We searched for the strain along [100] under uniaxial stress that brings the minimum direct gap of LaScO3 (Pnma) to 4.11 eV within 0.01 eV, calculating each setting with PBE in CP2K. The geometries used here come from earlier relaxations with PBEsol. The available runs are restricted to 0, +1.5, +3 and +4.5 %, and intermediate settings were not computed.

We started at +1.5 %, which gives 4.16 eV. The value is above the target, but a single run gives no direction, so we tried +4.5 % next and obtained 4.04 eV. By a linear estimate from the last two results the target lies near +2.7 %, so the next run was at +3 %, the closest available, giving 4.10 eV. The result falls within the tolerance, so no further runs are needed. In total the search took three runs.

The table below lists all runs described above, in the order in which they were made.

| strain (%) | minimum direct gap (eV) |
|---|---|
| 1.5 | 4.16 |
| 4.5 | 4.04 |
| 3 | 4.10 |